# Finding the biaxial strain in the (0001) plane that gives NaInS2 (R-3m) a set minimum direct gap

Search over biaxial strain in the (0001) plane for NaInS2 (R-3m): the minimum direct gap should come to 1.790 eV within 0.010 eV. Calculations: PBE, VASP. The available settings are -1.2, 0, +1.2 and +2.4 %, and no runs can be made at other values.

Initial setting -1.2 % gives 2.015 eV. First run at an extreme setting: the value is too high. All remaining settings lie on one side of it. Next is 0 %, with a result of 2.006 eV. The last step moved toward the target but fell short, so +1.2 % is next. It gives 1.948 eV. Continuing in the same direction to +2.4 % gives 1.794 eV. That is near enough to 1.790 eV, so the search ends after four runs.